The aim here is to find the strain along [11-20] under uniaxial stress at which Ga2In2Se3S (P3m1) has a minimum direct gap of 0.941 eV, within 0.010 eV. The minimum direct gap was calculated with r2SCAN+D4 in VASP 6.6.1. We did not relax the structures again. They had already been relaxed with PBE+D3(BJ). Only the settings -3, -2, -1 and 0 % are accessible in these calculations.

At 0 %, the first calculation yields 0.831 eV. Because the first run was made at an extreme setting and its value came out too low, the search can move in one direction only. With −1 %, the result is 0.902 eV. Fitting a straight line to the last two points gives an estimate of about −1.5 %. The next run is at the nearest available setting, −2 %, and gives 0.972 eV. No available setting meets the tolerance. The results for −2 % and −1 %, which are neighbours, bracket the target of 0.941 eV, and of the two, −2 % comes closest with 0.972 eV. Linear interpolation puts the target at about −1.6 %.